This section follows a search through 12 crystals that contain nitrogen for an effective hole mass of 0.435 mₑ, with a tolerance of 0.040 mₑ, where each candidate was calculated in turn with r2SCAN in the unnamed plane-wave code. The following table gathers the band gap of the candidates, taken from earlier calculations.

\begin{tabular}{lrr}
\hline
candidate & structure & band gap (eV) \\
\hline
YSc4GaN6 & C2 & 0.9 \\
YSc2N3 & C2/m & 0.4 \\
Si3Ge3N8 & Pm & 3.9 \\
YAl4GaN6 & C2 & 3.7 \\
YAl4N5 & C2/m & 2.3 \\
MgWN2 & P6\_3/mmc & 1.2 \\
YScAlN3 & Imm2 & 1.0 \\
Y5GaN6 & P-6m2 & 1.4 \\
ScIn3N4 & P3m1 & 0.9 \\
Sc4InN5 & Immm & 1.0 \\
SiSn2N4 & P2\_1/m & 1.5 \\
YScN2 & Pmmn & 0.4 \\
\hline
\end{tabular}

Earlier results for crystals that contain nitrogen show that those with a larger band gap mostly have a larger effective hole mass, and this guided the choice of candidates. For Si3Ge3N8, the first candidate, the calculated effective hole mass is 1.287 mₑ. Being too high, the result leads to SiSn2N4, a candidate with a smaller band gap of 1.5 eV. Its calculation gives 1.653 mₑ. Contrary to the rule of thumb, SiSn2N4 takes the value further from the target, which shows that the band gap does not decide everything, and the search continues. To bring the value down, the search moves to a smaller band gap and takes YSc2N3 (0.4 eV), which gives 0.365 mₑ. Being too low, the result leads to YSc4GaN6, a candidate with a larger band gap of 0.9 eV. Its calculation gives 0.414 mₑ. The search closes with YSc4GaN6, whose value of 0.414 mₑ meets the target of 0.435 mₑ, after four runs.